At what share of Ga replaced by Al does GaAs (zinc blende) reach a longitudinal speed of sound of 5.82 km/s, to within 0.05 km/s? To find out, we run PBEsol calculations in VASP 6.6.1 at several settings. Only the following settings are available for runs: 0, 25, 50, 75 and 100 %.

Our first setting is 25 %, which gives 5.07 km/s.

This is too low. To find out which way the value moves, we make a second run at 75 % and get 5.53 km/s.

Still short of the target after a step in the right direction. At 100 %, further along, the value is 5.81 km/s.

The result falls within the tolerance, which completes the search.